This section describes a search for the biaxial strain in the (0001) plane that brings the density of SnSe2 (CdI2 type) to 5.93 g/cm³, within 0.01 g/cm³. All runs use PBE+D3(BJ) in CP2K 2026.2. Calculations are available only at the following settings: -1.2, 0, +1.2 and +2.4 %.

The first run, at +2.4 %, gives 5.87 g/cm³. With the value too low, the relation that stretching a crystal usually lowers its density determines the side on which to continue. The run at +1.2 % returns 5.89 g/cm³. On a linear estimate from the last two runs, the target lies near -1.2 %. The closest setting available is -1.2 %, and the result there is 5.99 g/cm³. Fitting a straight line to the two most recent runs gives an estimate of about +0.2 %. The nearest setting that can be used is 0 %, where the result is 5.93 g/cm³. As this lies within the tolerance, the search terminates here.